A minimum direct gap of 3.45 eV, within 0.01 eV, was sought for Mg3ZnO4 (R-3m) by varying the biaxial strain in the (10-10) plane. All runs were performed with PBEsol in VASP. No settings other than -2.25, -1.5, -0.75 and 0 % can be used in the calculations.

A first run was made at 0 % and gave 3.27 eV. With the first run placed at the end of the range and its value found to be too low, the settings on one side were excluded. The calculation at -1.5 % followed and gave 3.40 eV. According to a straight line through the two latest results, the target lies at about -2.08 %. At -2.25 %, the nearest possible setting, 3.45 eV was obtained. This lies within the tolerance, and the search was ended after three runs.